Which of 15 crystals that contain platinum has a volume per atom of 19.1 Å³, within 0.5 Å³, is determined by calculating the volume per atom for one candidate at a time with PBE+U in VASP.

Values of mean atomic mass, already known, are tabulated for the candidates below.

| candidate | structure | mean atomic mass (u) |
|---|---|---|
| MnPdPt2O6 | Cmmm | 64.8 |
| Eu3Pt7C2 | R-3m | 153.8 |
| Eu2In16Pt7 | Cmmm | 140.3 |
| GdAl3Pt2 | P6/mmm | 104.7 |
| Gd6Al4Pt13 | Im-3m | 156.0 |
| EuAlIn6Pt2 | I4/mmm | 125.8 |
| Fe6PtO8 | C2/m | 43.9 |
| Gd2Pt2Ge | Fdd2 | 155.5 |
| Li4EuPt | Pmma | 62.5 |
| Sr3CrPtO6 | C2/c | 55.1 |
| Sm2NiPtO6 | P2_1/c | 65.0 |
| NiAg2PtO4 | Pc | 66.7 |
| Gd3Ga9Pt2 | Immm | 106.4 |
| Gd3PtGe2 | Pnma | 135.3 |
| Gd2PtB10 | Pbam | 47.5 |

For crystals that contain platinum, earlier results indicate that the volume per atom is mostly larger where the mean atomic mass is higher. Candidates are chosen accordingly.

The volume per atom of Gd2PtB10, taken first, comes out as 10.5 Å³.

With the result too low, EuAlIn6Pt2 is calculated next, as its mean atomic mass of 125.8 u is higher. The value obtained is 23.6 Å³.

A straight-line estimate through the last two results gives a mean atomic mass of about 98.9 u. The nearest remaining candidate, GdAl3Pt2 at 104.7 u, yields 18.1 Å³.

A linear estimate from the last two results places the target at a mean atomic mass near 108.5 u. The closest remaining candidate is Gd3Ga9Pt2, at 106.4 u, which yields 19.1 Å³.

The target of 19.1 Å³ is met, so this is the crystal that was looked for.